The target is a Debye temperature of 472 K, within 20 K, among 12 crystals of space group P4/mmm. Each candidate is calculated in turn with PET-OMat-S, using UPET.

Each candidate's mean nearest-neighbour distance, taken from earlier calculations, is shown in the following table.

```
candidate   mean nearest-neighbour distance (Å)
NaSrInHg                                  3.380
Fe6CoPt                                   2.500
Zr2CuPt                                   2.857
Fe5Cu4Pt                                  2.570
TiMn2Co4Sb                                2.550
BaZrAl2O6                                 2.017
SmTi2AlN                                  2.348
Fe6PdPt                                   2.635
TiNbCo6                                   2.535
Zr2HfTiN4                                 2.256
LaVN2                                     2.343
Ta2SiN                                    2.402
```

For crystals of space group P4/mmm, earlier results show that the Debye temperature is mostly lower where the mean nearest-neighbour distance is larger. This rule guides which candidate comes next. For TiMn2Co4Sb, the first candidate, the calculation gives 448 K. With the result too low, Fe6CoPt is chosen for its smaller mean nearest-neighbour distance of 2.500 Å. It returns 387 K. Contrary to the rule of thumb, Fe6CoPt lands further from the target. Other factors besides mean nearest-neighbour distance play a part. Since the result falls short of the target, LaVN2 follows, its mean nearest-neighbour distance being smaller at 2.343 Å. The result is 459 K. This is the crystal the search was looking for, found after three runs.